For 8 crystals that contain titanium, the density is not yet known. The crystal that reaches 6.537 g/cm³, within 0.100 g/cm³, is located by calculating the candidates successively with PET-OMat-S in UPET. The candidates, together with their known mean atomic mass, are as follows:

| candidate | mean atomic mass (u) |
|---|---|
| TiWAs2 (Imm2) | 95 |
| Ti6CrGeC4 (P-6m2) | 38 |
| ZrTi2PtSi4 (Pm) | 62 |
| TiGa2 (P6/mmm) | 62 |
| ZrTi2TaSi6Ge2 (C2) | 57 |
| ZrHf2TiN4 (Cm) | 69 |
| Ti3InN4 (Pm-3m) | 39 |
| ZrTiAg (P4/nmm) | 82 |

Within crystals that contain titanium, earlier calculations show that a higher density mostly accompanies a higher mean atomic mass. Candidates are chosen with this in mind.

ZrTi2TaSi6Ge2 is calculated first and gives 6.115 g/cm³. Being too low, this result points to a crystal with a higher mean atomic mass. The choice falls on ZrTi2PtSi4 (62 u), which yields 6.555 g/cm³. This crystal is the one sought, and the search concludes after two runs.